**Finding the strain along [1-100] under uniaxial stress at which ZnPbSeS (P3m1) reaches a target density**

Goal: find the strain along [1-100] under uniaxial stress that gives ZnPbSeS (P3m1) a density of 6.354 g/cm³, to within 0.004 g/cm³. Method: PBE+D3(BJ) in VASP. Runs are possible only at -1.5, -0.75, 0, +0.75 and +1.5 %.

First run: 0 %. Result: 6.311 g/cm³. The value so far is too low. Since stretching a crystal usually lowers its density, the next setting is -1.5 %. It gives 6.354 g/cm³. That is close enough to 6.354 g/cm³. We stop here.